Screening elemental crystals for a given elastic constant C44

Among 12 elemental crystals, one is sought whose elastic constant C44 equals 77.86 GPa to within 7.00 GPa. Calculations with PBEsol in the unnamed code are made for a single candidate at a time.

The candidates and their mean nearest-neighbour distance, as obtained in earlier calculations, are tabulated below.

```
candidate,mean nearest-neighbour distance (Å)
Na (bcc),3.612
Ag (bcc),2.792
Be (hcp),2.202
La (fcc),3.612
Pd (fcc),2.740
Ga (fcc),2.927
Sn (P6_3/mmc),2.827
Ag (P6_3/mmc),2.854
Nb (bcc),2.832
Re (hcp),2.733
Si (diamond),2.353
C (I4/mmm),1.516
```

Previous results show a tendency, within elemental crystals, for a larger mean nearest-neighbour distance to go with a lower elastic constant C44. This informs the order in which candidates are examined.

A first calculation, for C, returns 453.42 GPa. This is too high, so a crystal with a larger mean nearest-neighbour distance comes next: Ga, whose mean nearest-neighbour distance is 2.927 Å. It gives 9.24 GPa. Linear estimate from the last two results: mean nearest-neighbour distance about 2.709 Å. Closest remaining candidate: Re, at 2.733 Å. Result: 174.33 GPa. A straight line through the two most recent results gives an estimated mean nearest-neighbour distance of 2.846 Å for the target. Ag (P6_3/mmc), whose mean nearest-neighbour distance of 2.854 Å is the nearest available, gives 30.18 GPa. With the value below the target, a candidate with a smaller mean nearest-neighbour distance is needed, and Pd (2.740 Å) gives 75.88 GPa. This crystal is therefore the one being looked for.